Which of 10 films that contain oxygen has a surface energy of 2.086 J/m² within 0.040 J/m²? To answer this, the surface energy was calculated candidate by candidate using rigid-ion Morse in LAMMPS 22 Jul 2025. Earlier calculations give the following values of the mean nearest-neighbour distance for the candidates.

```
candidate	crystal structure	film	mean nearest-neighbour distance (Å)
SnSiO4(100)	Pmn2_1	4.4 Å	1.7011
Mg4ZnO5(010)	Immm	8.4 Å	2.1041
Sr2TiO4(100)	I4/mmm	9.7 Å	2.1119
Ba2Sn3O8(110)	C2/m	11.4 Å	2.1030
Mg5ZnO6(100)	C2/m	12.8 Å	2.1079
SrZrO3(100)	Pnma	11.8 Å	2.1602
BaSrO2(11-20)	R-3m	9.6 Å	2.5739
MgTi2O5(001)	Cmcm	4.9 Å	1.8167
Si3GeO8(001)	Immm	9.1 Å	1.7437
LiAlO2(11-20)	R-3m	7.0 Å	1.8538
```

For films that contain oxygen, earlier results indicate that the surface energy tends to be lower when the mean nearest-neighbour distance is larger. This was used to select the next candidate.

First, Mg4ZnO5(010) was calculated. The result is 1.087 J/m². To raise the result, a candidate with a smaller mean nearest-neighbour distance was selected: SnSiO4(100), with 1.7011 Å. It gives 2.106 J/m². This crystal is the one sought, and the search ends after two runs.